This search went through 13 crystals that contain molybdenum to find one with a density of 8.19 g/cm³, within 0.30 g/cm³, with the density obtained for each candidate in turn from AM05 calculations in SIESTA. For all candidates, the mean atomic mass was available in advance, as listed in the following table.

```
candidate           mean atomic mass (u)
ZrMoN2 (P3m1)                      53.80
TiAlMo2 (P4/mmm)                   66.69
TiNbMo2N4 (Pmmm)                   48.59
TaMoC2 (P4/mmm)                    75.23
WMoO6 (P4/n)                       46.97
Li2MoO4 (spinel)                   24.83
Sr2FeMoSe6 (Fm-3m)                 80.09
HfMoSi (Pnma)                     100.84
Ru3Mo (Cu3Au type)                 99.79
AlRu2Mo (Heusler)                  81.27
NbWMo2 (Cmmm)                     117.16
CrMoN2 (P4/mmm)                    43.99
TiMoN2 (P3m1)                      42.96
```

We used a trend seen in earlier results for crystals that contain molybdenum: a higher mean atomic mass mostly went with a higher density. The search began with TaMoC2. Its density was calculated as 11.85 g/cm³. With the result too high, we chose TiMoN2, whose mean atomic mass of 42.96 u was lower. Its calculation gave 7.39 g/cm³. Drawing a straight line through the last two results gave a mean atomic mass of about 48.75 u for the target. We chose TiNbMo2N4, whose mean atomic mass of 48.59 u was nearest among those left, and obtained 8.12 g/cm³. This was the crystal in question, found after three runs.